At which share of Mg replaced by Cd does the band gap of MgCl2 (CdI2 type) reach 4.24 eV, within 0.10 eV? Calculations with PBE+D3(BJ) in Quantum ESPRESSO should answer this. The choice is limited to 0, 33.3, 66.7 and 100 %. Settings in between can't be run.

The search begins at 100 %, with a result of 3.54 eV. We started at the end of the range, and the result came out too low. That leaves settings on one side only. Next is 66.7 %, which gives 3.76 eV.

Closer, but not there yet. We continue to 0 % and get 5.54 eV. The last two runs, joined by a straight line, point to about 49 %. So the next run is at 33.3 %, the nearest setting available, and it gives 4.24 eV. That matches 4.24 eV within the tolerance, so no more runs are needed.

All runs described above, in the order they were made:

```
share replaced (%)	band gap (eV)
100	3.54
66.7	3.76
0	5.54
33.3	4.24
```